The search here runs through 10 crystals of four elements, looking for a band gap of 1.235 eV within 0.100 eV. Each candidate is calculated in turn with PBE, using FLEUR MaX-R8.1. Before these calculations, the crystal structures had been relaxed with PBEsol. Each candidate comes with a known mean atomic mass, shown in the following table.

```
candidate           mean atomic mass (u)
Zr2Si2SeS (P4mm)                   58.27
Ba2HfTiO6 (Amm2)                   59.70
SrZrZn4Sb4 (P2/m)                  92.74
Zn3CdSe2S2 (Cmm2)                  66.33
NbCoNiRu (Pmmm)                    77.90
KTi2BiO6 (P4/mmm)                  43.98
Al2In2Sb3P (Pmm2)                  84.98
LuSc2BiO6 (P4/mmm)                 56.99
NiCu2Ag3Sn2 (R3m)                  93.35
CaHfAl2O6 (R32)                    36.85
```

Earlier results for crystals of four elements show that those with a higher mean atomic mass mostly have a smaller band gap, which helps guide the choice.

To begin, Zr2Si2SeS is calculated. Its band gap is 0.000 eV. To bring the value up, a crystal with a lower mean atomic mass is chosen: CaHfAl2O6, at 36.85 u. It gives 3.952 eV. The last two points suggest, along a straight line, a mean atomic mass near 51.58 u. Among those left, LuSc2BiO6 is closest at 56.99 u, and its result is 1.280 eV. This is the crystal the search was looking for, found after three runs.